This section concerns the biaxial strain in the (001) plane needed for the in-plane stress of ZrTaC2 (P4/mmm) to reach 5.0 GPa, within a tolerance of 1.0 GPa. I ran PET-MAD-S 1.6 calculations in UPET at successive settings. Calculations can be carried out only at the following settings: -1.6, -0.8, +0.8 and +1.6 %.

The first run, at +1.6 %, gave 8.8 GPa.

The value obtained so far was too high. Since more stretching needs more tensile stress, I chose +0.8 % as the next setting, which gave 4.6 GPa.

This lies within the tolerance around the target of 5.0 GPa, so I ended the search after two runs.